For ZrHfSe2O2 (Pmm2), the pressure is to be found at which the volume per atom equals 19.030 Å³ within 0.080 Å³. To this end, a series of calculations is performed in VASP with PBEsol. Runs were possible at 0, 2.5, 5 and 10 GPa only, and the discussion below is confined to these settings.

As a starting point, the calculation at 0 GPa gives 19.533 Å³. At 5 GPa, the calculation gives 18.663 Å³. This setting was selected because the preceding value was too high and because pressure lowers the volume per atom. The straight line defined by the last two results crosses the target at roughly 2.9 GPa. The run at 2.5 GPa, the nearest setting, gives 19.077 Å³. This is sufficiently close to the target value of 19.030 Å³, and the search ends here.